The task is to find, among 9 crystals with the fcc structure, a crystal with a bulk modulus of 310.3 GPa, within 10.0 GPa. Candidates are calculated one at a time with PBEsol in VASP 6.6.1. Values of mean nearest-neighbour distance for all candidates are available from previous calculations:

```
candidate  mean nearest-neighbour distance (Å)
Rb                                       4.965
Sc                                       3.219
Pd                                       2.738
Y                                        3.514
Ru                                       2.664
Cs                                       5.363
Hf                                       3.122
Rh                                       2.672
Gd                                       3.504
```

Among crystals with the fcc structure, those with a larger mean nearest-neighbour distance have mostly had a lower bulk modulus in earlier results, and the search uses this as a guide.

The search starts with Ru, which gives 344.0 GPa. Too high. Moving to a larger mean nearest-neighbour distance, the next candidate is Pd (2.738 Å), with a result of 205.7 GPa. The value lies below the target, so Rh, whose mean nearest-neighbour distance is smaller at 2.672 Å, is calculated next. It gives 297.4 GPa. Outcome of the screening: no match. Expected range of mean nearest-neighbour distance, from the results and the search rule: 2.664 Å to 2.672 Å. Untried candidates in that range: none. Closest computed value: 297.4 GPa, for Rh.